Screening crystals of space group P6/mmm that contain oxygen for a set volume per atom

This search runs through 13 crystals of space group P6/mmm that contain oxygen, one PBE calculation in the unnamed code at a time, until a volume per atom of 23.1 Å³, within 0.7 Å³, turns up. Below, each candidate appears with its known mean atomic mass.

```
candidate	mean atomic mass (u)
YNb2O5	44.34
Ta2Bi2O	159.17
SrFeO4	34.58
Cu3O2	44.53
TaSiO4	45.51
Sn2TeO	95.25
Ga2GeO2	48.81
MgHf2O	99.32
Sn3Te2O	104.55
Zn2SbO3	50.09
CsLi3O2	30.95
Sr2O	63.75
Sn2TeO2	79.40
```

The search draws on a trend in earlier results for crystals of space group P6/mmm that contain oxygen. Those with a higher mean atomic mass mostly show a larger volume per atom.

The search starts with Zn2SbO3. Its volume per atom is 18.2 Å³. To raise the value, we try Sn2TeO2, with a mean atomic mass of 79.40 u, which is higher. It returns 22.9 Å³. That matches the target of 23.1 Å³, and the search ends after two runs.